Our task is to find, among 13 crystals that contain lanthanum, a crystal whose maximum zone-centre phonon frequency without LO shift is 826 cm⁻¹, within 30 cm⁻¹. Each candidate is calculated in turn with PBE, using VASP 6.6.1. For each candidate, the table lists the bulk modulus from earlier calculations.

```
candidate	structure	bulk modulus (GPa)
LaB6	Pm-3m	174
LaLuGa2O6	P4/mmm	181
NaLaSbI	P4/mmm	33
LaMg	CsCl type	35
LaZn	CsCl type	47
KLaTi2O6	Fm-3m	176
Cs2LiLaCl6	Fm-3m	18
NaCaLaCl6	P312	24
Li2LaGa	Heusler	41
NaLaZr2O6	P4/mmm	157
LaYO3	P3m1	121
NaLaTi2O6	Fm-3m	180
LaPt2Sn	P4/mmm	102
```

Among crystals that contain lanthanum, a higher bulk modulus has mostly gone together with a higher maximum zone-centre phonon frequency without LO shift in earlier results, and this guides our choice.

Starting with LaPt2Sn, we obtain 135 cm⁻¹.

We fall short of the target, so the next candidate is NaLaTi2O6, with a higher bulk modulus of 180 GPa. Its result is 838 cm⁻¹.

This crystal meets the requirement, which completes the search.